At which strain along [0001] under uniaxial stress does Al3Ga2InSb6 (P31m) attain a density of 4.865 g/cm³, to within 0.007 g/cm³? This was determined from PBE calculations performed with GPAW. Calculations are available only at the following settings: -3.6, -2.4, -1.2 and 0 %.

At 0 %, the calculation gives 4.777 g/cm³. Because stretching a crystal usually lowers its density, a value that is too low indicates on which side the target lies. The next run was therefore made at −1.2 % and yielded 4.813 g/cm³.

The straight line through the last two points meets the target at roughly −2.9 %. We therefore ran −2.4 %, the nearest available setting, and obtained 4.849 g/cm³. The last step went in the right direction but not far enough, so the next run was made further on, at −3.6 %. It gives 4.883 g/cm³. Between the neighbouring settings −3.6 % and −2.4 %, the computed values enclose the target of 4.865 g/cm³, yet both lie outside the tolerance. The best available result is therefore that of −2.4 %, 4.849 g/cm³. On linear interpolation, the target would be reached at approximately −3.0 %.